# Films that contain indium: identification of a crystal with a target ionisation energy

The task is to find which of 13 films that contain indium has an ionisation energy of 4.774 eV, within 0.070 eV. The ionisation energy is calculated for one candidate at a time with PBEsol in the unnamed code.

Values of band gap for each candidate, from earlier calculations, are listed below.

| candidate | crystal structure | film | band gap (eV) |
|---|---|---|---|
| Sc2GaInN4(010) | P2_1/m | 7.9 Å | 0.704 |
| In5Sb2AsP2(11-20) | R3m | 6.5 Å | 0.353 |
| TaInO4(001) | P2/c | 10.3 Å | 2.757 |
| La2ScInO6(010) | P2_1/c | 8.8 Å | 2.800 |
| Ga2InAs3(100) | Imm2 | 10.2 Å | 0.738 |
| Al2InAsP2(11-20) | P3m1 | 4.0 Å | 1.956 |
| ZnInAsSe(11-20) | R3m | 12.5 Å | 0.998 |
| AlIn2Sb2As(100) | Imm2 | 8.8 Å | 0.800 |
| Sc3InN4(11-20) | R-3m | 6.4 Å | 0.959 |
| GaIn3As4(010) | Cm | 6.3 Å | 0.324 |
| InHgPSe(11-20) | R3m | 10.5 Å | 0.769 |
| GaIn2Sb3(11-20) | P3m1 | 4.5 Å | 1.026 |
| In4AsP3(11-20) | P3m1 | 8.4 Å | 1.392 |

In earlier results for films that contain indium, band gap and ionisation energy mostly increase together. Candidates are chosen accordingly.

1. Starting with La2ScInO6(010), the result is 5.731 eV.
2. Above target. Next is Al2InAsP2(11-20), with a smaller band gap (1.956 eV). Result: 5.726 eV.
3. Since the value is above the target, AlIn2Sb2As(100) is chosen next for its smaller band gap of 0.800 eV. It yields 4.736 eV.

This meets the target of 4.774 eV, so the search ends with this crystal after three runs.